Setting the pressure for a given minimum direct gap of NaNO3 (R-3c)

Sought is the pressure at which NaNO3 (R-3c) has a minimum direct gap of 5.61 eV (within 0.01 eV). Calculations with HSE06@PBE in GPAW are used for this. Prior to these calculations, the structures were relaxed with r2SCAN. Only the settings 0, 2.5, 5 and 7.5 GPa can be used for the runs.

The search is started at 2.5 GPa, where 5.57 eV results.

This lies below the target. To see which way to go, a second run is made at 5 GPa, which gives 5.61 eV. Since the tolerance is satisfied, the search stops at this point, after two runs.